Search among crystals that contain scandium for a given band gap

Using AM05 in ABINIT 10.8.3, the band gap is calculated for candidates from 9 crystals that contain scandium in turn until one lies within 0.090 eV of 2.206 eV. The crystal structures were relaxed with PBE before these calculations. Known values of mean atomic mass for all candidates are listed here.

```
candidate	mean atomic mass (u)
KScNb2O6 (P4/mmm)	37
YSc2N3 (Pmmm)	37
YScAlN3 (Pmmm)	34
ScAlN2 (P3m1)	25
Na3ScI6 (Fm-3m)	88
NaScNb2O6 (P4/mmm)	35
MgSc4ZnN4F4 (F-43m)	29
MgSc2N2F2 (F-43m)	26
LiScNb2O6 (P4/mmm)	33
```

The candidates are crystals that contain scandium. For such crystals that contain scandium, earlier results link a higher mean atomic mass with a smaller band gap in most cases. The choice relies on this link. MgSc4ZnN4F4 is calculated first and gives 1.866 eV. To bring the value up, ScAlN2 is calculated next, with a lower mean atomic mass of 25 u. It yields 3.096 eV. On a linear estimate, the target corresponds to a mean atomic mass of about 28 u. Among the candidates not yet tried, MgSc2N2F2 is closest with 26 u. Its result is 2.195 eV. The value falls inside the tolerance. This is the crystal the search was for.